The search determines the pressure at which the volume per atom of SnPbTeS (R3m) reaches 30.0 Å³ to within 0.1 Å³, using PBE calculations in VASP. The runs are restricted to 0, 0.5, 1 and 2 GPa.

At 2 GPa the result is 28.7 Å³. It is known that pressure lowers the volume per atom. As the value obtained so far is too low, 1 GPa is chosen next and yields 29.2 Å³. Going further in the same direction, the run at 0.5 GPa gives 29.6 Å³. A linear estimate places the target at about 0.00 GPa. The run at the nearest setting, 0 GPa, yields 30.0 Å³. The target of 30.0 Å³ is thus met within the tolerance.